Which biaxial strain in the (0001) plane gives Al2In3P5 (R3m) the band gap I want

To find the biaxial strain in the (0001) plane at which the band gap of Al2In3P5 (R3m) comes to 1.176 eV, give or take 0.007 eV, I did a series of PBE runs in VASP 6.6.1. Runs are possible at -1.2, 0, +1.2 and +2.4 % and at no other settings.

First run: -1.2 %, result 1.198 eV. Since the starting setting was already an extreme one and the result was too high, I could only move in one direction. The next run, with 0 %, gives 1.178 eV. The target of 1.176 eV is met within the tolerance, and the search stops.